**Search over strain along the line at right angles to a shortest lattice vector under uniaxial stress for a target minimum direct gap of WMoS4 (single layer)**

The aim was to find the strain along the line at right angles to a shortest lattice vector under uniaxial stress at which the minimum direct gap of WMoS4 (single layer) reached 1.780 eV, within 0.006 eV. This was answered with PBE calculations in FLEUR. The crystal structures had been relaxed with PBEsol beforehand. Only the settings 0, +1, +2 and +3 % were available for the runs.

The run at +3 % came first and gave 1.693 eV. With the first run already at the end of the available settings and its result too low, only one side was left to search. The run at +2 % followed and gave 1.738 eV. From the last two runs, a linear estimate pointed to about +1.1 %. At +1 %, the nearest setting available, the result was 1.780 eV. This was within the tolerance, and the search ended after three runs.